Search among 13 crystals that contain indium for a minimum direct gap of 1.178 eV, tolerance 0.100 eV. Method: r2SCAN in GPAW 26.7.0, one candidate per run. Candidates and their known mean atomic mass:

<table>
<tr><th>candidate</th><th>structure</th><th>mean atomic mass (u)</th></tr>
<tr><td>Li2AlInTe4</td><td>I-4</td><td>83.3</td></tr>
<tr><td>Cs2InAgCl6</td><td>Fm-3m</td><td>70.1</td></tr>
<tr><td>GaIn2As2P</td><td>P3m1</td><td>80.0</td></tr>
<tr><td>Al5InN6</td><td>Cm</td><td>27.8</td></tr>
<tr><td>AlIn2As2P</td><td>I-4m2</td><td>72.9</td></tr>
<tr><td>ScAlGaInAs4</td><td>Pm</td><td>69.5</td></tr>
<tr><td>GaIn3H12</td><td>R-3m</td><td>26.6</td></tr>
<tr><td>AlInCd2O5</td><td>P6_3/mmc</td><td>49.6</td></tr>
<tr><td>GaIn4As5</td><td>I-4</td><td>90.4</td></tr>
<tr><td>In2O3</td><td>Fdd2</td><td>55.5</td></tr>
<tr><td>Ba2In2O5</td><td>Ima2</td><td>64.9</td></tr>
<tr><td>AlIn3N4</td><td>C2/m</td><td>53.4</td></tr>
<tr><td>ScGa2InO6</td><td>R3</td><td>39.5</td></tr>
</table>

Guide for the choice: among crystals that contain indium, a higher mean atomic mass has mostly come with a smaller minimum direct gap in earlier results. Run 1 is GaIn4As5. The minimum direct gap comes out at 0.217 eV. Too low. We choose AlIn2As2P, with a lower mean atomic mass of 72.9 u. It gives 1.113 eV. This crystal fits the target 1.178 eV. The search ends here, after two runs.